This search looks for the pressure at which the change in volume per atom of Ti3Sn (P6_3/mmc) comes to -6.69 %, within 0.30 %, using PET-OMAD-S in UPET 0.3.1. The search is limited to the settings 3, 6, 9 and 12 GPa.

At 3 GPa, the first calculation yields -2.84 %.
The first run uses a setting at the end of the available range and gives a value that is too high. Only settings on one side remain, so the next run uses 6 GPa, which gives -4.90 %.
From a linear estimate on the last two points, the target lies at about 8.6 GPa. The run at the nearest setting, 9 GPa, gives -6.67 %.
That is within the tolerance, which ends the search after three runs.